Search over the biaxial strain in the (001) plane for a target density of HfTiSi2 (P2_1/m)

We searched for the biaxial strain in the (001) plane that brought the density of HfTiSi2 (P2_1/m) to 7.305 g/cm³, within 0.006 g/cm³, using CHGNet 0.3.0 calculations performed with the chgnet package. The grid of settings comprised -1.6, -0.8, 0, +0.8 and +1.6 % only.

The initial setting was -1.6 %, giving 7.329 g/cm³. Because stretching a crystal usually lowers its density, and the result up to that point was too high, -0.8 % was chosen next. It gave 7.303 g/cm³. With this result inside the tolerance, the search ended.